We look for a crystal with a volume per atom of 10.9 Å³, within 0.2 Å³, among 12 crystals that contain titanium. Candidates are calculated one at a time with PBE+D3(BJ)-ATM, using the unnamed code. For each candidate, the mean atomic mass is already known and is given in the following table.

\begin{tabular}{lr}
\hline
candidate & mean atomic mass (u) \\
\hline
TiSiO4 (P2\_1/c) & 23.3 \\
TiWO4 (Cmmm) & 49.3 \\
TiWO4 (P-42\_1m) & 49.3 \\
ZrTiSe2S2 (P3m1) & 60.2 \\
Ba2HfTiO6 (Pmm2) & 59.7 \\
ZrTiO4 (P4/mmm) & 33.8 \\
HfTi2CN2 (Imm2) & 52.4 \\
HfTi4RuC2N4 (C2) & 45.9 \\
TiO2 (rutile) & 26.6 \\
TiN (rock salt) & 30.9 \\
TiO2 (P4\_2/mnm) & 26.6 \\
Ti2RuCN2 (Imm2) & 39.5 \\
\hline
\end{tabular}

The selection is guided by a trend seen in earlier results for crystals that contain titanium: a higher mean atomic mass mostly comes with a larger volume per atom. Starting with Ti2RuCN2, the calculated volume per atom is 9.8 Å³. The result is below the target. We therefore move to a crystal with a higher mean atomic mass, namely HfTi4RuC2N4 (45.9 u), which gives 10.0 Å³. That is too low. A candidate with a higher mean atomic mass is needed, so TiWO4 (Cmmm) (49.3 u) comes next and gives 10.9 Å³. This is the crystal the search was looking for.